The band gap of LuAlGa2S6 (R3) should come to 1.182 eV, within 0.020 eV. The question is which biaxial strain in the (0001) plane achieves this, and rev-vdW-DF2 calculations in CP2K 2026.2 settle it. These calculations start from structures relaxed with PBEsol. The calculations could be run only at 0, +1.5, +3 and +4.5 %.

We start at 0 %. The result is 1.261 eV.

Starting at one end of the range gave a value above the target. The search can now only go in one direction. It continues with +1.5 %. The result there is 1.196 eV. This meets the target closely enough, and the search ends.